We seek a crystal among 13 crystals of space group R3m with a Debye temperature of 118.5 K, within 20.0 K. The Debye temperature is computed for one candidate at a time. The calculations use MACE-MPA-0 in MACE. The table gives the volume per atom for each candidate. These values come from earlier calculations.

| candidate | volume per atom (Å³) |
|---|---|
| Y2ScGaN4 | 12.637 |
| YSc2Al2Sb5 | 25.709 |
| Mg3Zn4O7 | 12.330 |
| Li2Ga2CdSn | 21.601 |
| Al4Ga3As3P4 | 21.870 |
| Al5SbAs4 | 24.449 |
| Si9Sn | 21.837 |
| Al8C4S3O | 15.100 |
| Ag6SbPTe6 | 29.284 |
| In5AsP3N | 24.907 |
| TlAuP2 | 24.628 |
| Al5AsP3N | 19.071 |
| Ga5AsP3N | 19.491 |

The choice rests on earlier results for crystals of space group R3m. There, a larger volume per atom mostly comes with a lower Debye temperature.

1. We start with In5AsP3N. The result is 262.9 K.
2. Too high. The next candidate needs a larger volume per atom. We take Ag6SbPTe6, at 29.284 Å³. The result is 108.7 K.

The result meets 118.5 K. So this crystal is the answer.